The task: find, among 9 films that contain chlorine, a crystal whose electron affinity equals 4.6 eV to within 0.1 eV. SCAN calculations in VASP handle one candidate at a time. A relaxation with r2SCAN provides the crystal structures used here.

Earlier calculations give the band gap of each candidate, as the following table lists.

```
candidate      crystal structure                     film  band gap (eV)
CaCl2(111)              fluorite                   15.3 Å            5.6
LiAgCl2(001)                   –  11 Å, Li at the surface            2.5
SrCl2(110)              fluorite                   12.2 Å            5.3
Ba2PCl(11-20)               R-3m                    9.2 Å            1.5
CuAgCl2(001)                   –  11 Å, Cu at the surface            0.8
NaAgCl2(001)                   –  11 Å, Na at the surface            2.3
CsCl(110)              CsCl type                   14.1 Å            5.1
AgCl(001)                      –  11 Å, Ag at the surface            1.5
YH2Cl(11-20)              P6/mmm                   15.2 Å            1.4
```

We let earlier results guide the choice: for films that contain chlorine, the electron affinity is mostly smaller where the band gap is larger.

First we compute CsCl(110) and find an electron affinity of 0.5 eV.

The value lies below the target, so the next candidate has a smaller band gap: CuAgCl2(001) at 0.8 eV, giving 4.6 eV.

The result satisfies the target 4.6 eV, so the search ends here. It takes two runs.